Finding the biaxial strain in its plane at which TaSe2 (single layer) reaches a target film height

The task is to tune the biaxial strain in its plane for TaSe2 (single layer) until its film height is 3.335 Å, give or take 0.004 Å. Each run is an r2SCAN calculation in GPAW. The available settings are -2, -1, 0, +1 and +2 %. No other values can be run.

The first run is at -2 %. It gives 3.357 Å. The first run used the setting at one end of the range, and its value came out too high. Only settings on one side remain, so -1 % is next. It gives 3.336 Å. Close enough. The search stops after two runs.